## Finding the biaxial strain in the (0001) plane at which WS2 (P6_3/mmc) reaches a chosen in-plane stress

This part asks at which biaxial strain in the (0001) plane the in-plane stress of WS2 (P6_3/mmc) comes to 3.496 GPa, with a tolerance of 0.700 GPa. To answer this, calculations were run with optB86b-vdW in VASP. It should be kept in mind that runs are possible only at -2.4, -1.2, +1.2 and +2.4 %.

At -1.2 %, the first calculation gives -3.708 GPa. At this stage the value is too low. Since more stretching needs more tensile stress, the search moved to +1.2 %, and the calculation there gave 3.387 GPa. With this value inside the tolerance, the search is finished.